Tuning the formation energy of SrInSn (P6_3/mmc) through the share of In replaced by Al

The aim of this part of the work was to locate the share of In replaced by Al for which the formation energy of SrInSn (P6_3/mmc) equals -0.637 eV/atom within a tolerance of 0.005 eV/atom. The calculations were carried out with r2SCAN in VASP. Since runs are possible only at 0, 25, 50, 75 and 100 %, the answer is restricted to these values.

Starting at 25 %, we obtain -0.602 eV/atom. With the value above the target and only one run available, we probed the dependence with a calculation at 0 %, which gives -0.635 eV/atom. The result is thus within the tolerance, and the search concluded after two runs in total.